The question here is which biaxial strain in the (110) plane brings the density of AlP (zinc blende) to 2.310 g/cm³, within 0.006 g/cm³. I ran GFN1-xTB in tblite 0.8.0 to find it. The available runs cover -3, -2, -1 and 0 % and nothing in between.

The run at 0 % comes out at 2.239 g/cm³. With the value too low, I used what is known from physics: stretching a crystal usually lowers its density. That pointed me to -2 %, and the run gave 2.298 g/cm³. I go further in the same direction, to -3 %, and obtain 2.327 g/cm³. I found no setting that works. -3 % and -2 % are neighbouring settings, and the target of 2.310 g/cm³ lies between their results, but neither result is within the tolerance. The closer one is -2 %, at 2.298 g/cm³. A straight line between the two results reaches the target at about -2.4 %.